Our question is which of 11 crystals that contain copper has a mean nearest-neighbour distance of 2.48 Å, allowing a tolerance of 0.03 Å. We calculate the mean nearest-neighbour distance with SevenNet-l3i5 in SevenNet 0.13.0, one candidate after another. Before calculating anything, we collect the known mean atomic mass of every candidate in a table.

```
candidate,structure,mean atomic mass (u)
AlCu2Ir,Cmmm,86.6
BaLaCuBO5,P4bm,47.8
Cu7Ag2Sn2Sb,P3m1,85.0
Cd2Cu2SeS3,Cm,65.9
AlInCu2O4,C2/m,41.6
InCuO,C2/m,64.8
CuAg2Sn3,R-3c,105.9
LiGa2CuSe4,I-4,65.7
CuSnF6,R-3,37.0
Al3CuRh,P-3m1,49.5
ZnCuSeS,P3m1,60.0
```

Earlier results for crystals that contain copper show that those with a higher mean atomic mass mostly have a larger mean nearest-neighbour distance as well, and we can use this to guide our choice. To get started, we calculate BaLaCuBO5 and obtain 1.87 Å. Since the result is too low, the next candidate should have a higher mean atomic mass. AlCu2Ir, at 86.6 u, gives 2.53 Å. A linear estimate from the last two results gives a mean atomic mass of about 83.7 u. The closest remaining candidate is Cu7Ag2Sn2Sb, at 85.0 u. The result is 2.66 Å. The result for Cu7Ag2Sn2Sb has moved away from the target, against our rule of thumb, which shows that the mean atomic mass is not all that matters. We continue the search from here. Since the result is too high, the next candidate should have a lower mean atomic mass. LiGa2CuSe4, at 65.7 u, gives 2.46 Å. That is close enough to 2.48 Å, which makes this crystal the one we wanted. We needed four runs to find it.